**Finding a target change in volume per atom among sulfur-doped crystals**

Which of 12 sulfur-doped crystals has a change in volume per atom of −1.76 %, within 0.20 %? To find out, the change in volume per atom is calculated with r2SCAN in VASP for one candidate at a time.

As a starting point, earlier calculations supply the distance to the site's neighbours of each candidate, summarised below.

| candidate | crystal structure | defect | mean distance to neighbours (Å) |
|---|---|---|---|
| CaCd2P2 | P-3m1 | S-doped, cell of 30 atoms | 2.8941 |
| HfB2 | P6/mmm | S-doped, cell of 54 atoms | 1.9862 |
| Y2PCl3 | P4/mmm | S-doped, cell of 24 atoms | 2.8152 |
| BaI2 | P-62m | S-doped, cell of 27 atoms | 3.1976 |
| B6AsP5 | Cm | S-doped, cell of 24 atoms | 2.0110 |
| Li2CN2 | I4/mmm | S-doped, cell of 45 atoms | 1.6167 |
| ZrN | rock salt | S-doped, cell of 32 atoms | 2.4955 |
| Be2SiGeP4 | I-4 | S-doped, cell of 32 atoms | 2.2854 |
| ZrTi2CN2 | I4mm | S-doped, cell of 30 atoms | 2.4103 |
| AlIn2Sb2As | P3m1 | S-doped, cell of 24 atoms | 2.6212 |
| GaAlP2 | P3m1 | S-doped, cell of 36 atoms | 2.4428 |
| YSc3B8 | P6/mmm | S-doped, cell of 24 atoms | 1.9731 |

Among sulfur-doped crystals, a larger distance to the site's neighbours mostly goes with a smaller change in volume per atom, as earlier results show. This tells us which candidates to try first.

The search opens with S-doped B6AsP5, which gives −0.09 %. To bring the value down, the next candidate is S-doped ZrTi2CN2, with a larger distance to the site's neighbours, namely 2.4103 Å. Its result is 3.96 %. Contrary to the rule of thumb, S-doped ZrTi2CN2 takes us further from the target. The distance to the site's neighbours evidently does not decide the matter alone, and we continue. To bring the value down, the next candidate is S-doped BaI2, with a larger distance to the site's neighbours, namely 3.1976 Å. Its result is −1.82 %. This crystal therefore meets the target of −1.76 % within the tolerance, and the search ends after three runs.